Memo: strain along [100] under uniaxial stress needed to reach a target transverse strain for CsSnIBrCl (P4/mmm)

Question: at which strain along [100] under uniaxial stress does the transverse strain of CsSnIBrCl (P4/mmm) reach 0.12 %, within 0.02 %? Calculations with PET-OMAD-S in UPET are used to answer it. Only the following settings can be checked: -2.4, -1.2, +1.2 and +2.4 %.

A first calculation at +2.4 % returns -0.22 %.

The value so far is too low. Since a crystal that is stretched in one direction usually shrinks across it, the next run moves to -1.2 %, which gives 0.11 %. That is within tolerance of the target, so the search stops here.